# Selection of crystals that contain tungsten by density of states near the Fermi level

rSCAN calculations in VASP are used to find, among 13 crystals that contain tungsten, one with a density of states near the Fermi level of 0.61 states/eV per atom. A result within 0.02 states/eV per atom counts as a match. Candidates are calculated one by one. Each candidate is listed below with its mean atomic mass, which is already known.

| candidate | structure | mean atomic mass (u) |
|---|---|---|
| W2MoSi5Ge | I4mm | 75.19 |
| W4Mo3 | Fmm2 | 146.17 |
| Ta2WMo2 | Fmmm | 147.53 |
| CoRu2W | P4/mmm | 111.23 |
| TiW2 | I4/mmm | 138.52 |
| TiWN2 | P-6m2 | 64.93 |
| WN | WC type | 98.92 |
| WMoSiC | P3m1 | 79.97 |
| ReW3 | P4/mmm | 184.43 |
| W2SiGe | Cmmm | 117.10 |
| W2GeC | P6_3/mmc | 113.08 |
| V2W3N5 | P-6m2 | 72.34 |
| Hf2W3N5 | P-6m2 | 97.85 |

Within crystals that contain tungsten, the density of states near the Fermi level is mostly higher where the mean atomic mass is higher. Earlier results show this trend. It guides which candidate comes next.

Starting with TiWN2 gives 0.17 states/eV per atom.

Below the target. The search turns to W4Mo3, whose mean atomic mass is 146.17 u, a higher value. Its result is 0.47 states/eV per atom.

The last two points, joined by a straight line, reach the target near a mean atomic mass of 184.08 u. ReW3 is the nearest candidate left (184.43 u). It gives 0.61 states/eV per atom.

This crystal is the one sought. The search ends.